Which of 9 crystals with the cubic perovskite structure has an effective hole mass of 0.15 mₑ within 0.02 mₑ? Effective hole mass is calculated one candidate at a time with SCAN in VASP 6.6.1. Each candidate's band gap is already known from earlier calculations:

| candidate | band gap (eV) |
|---|---|
| CsGeI3 | 0.5 |
| PbTiO3 | 2.0 |
| CsCaBr3 | 5.2 |
| CsPbCl3 | 2.3 |
| CsGeCl3 | 1.0 |
| CsGeBr3 | 0.6 |
| ZrSnO3 | 2.1 |
| CsPbBr3 | 1.9 |
| RbPbBr3 | 1.9 |

For crystals with the cubic perovskite structure, earlier results link a larger band gap mostly to a larger effective hole mass. The choice of candidates follows this.

CsGeBr3 first. Its effective hole mass comes out as 0.06 mₑ. Since the target is undershot, the next candidate is CsGeCl3, whose band gap is larger at 1.0 eV, and it returns 0.09 mₑ. Since the result falls short, the next pick has a larger band gap: CsPbBr3 at 1.9 eV, yielding 0.16 mₑ. This crystal is the one looked for, and the search ends here.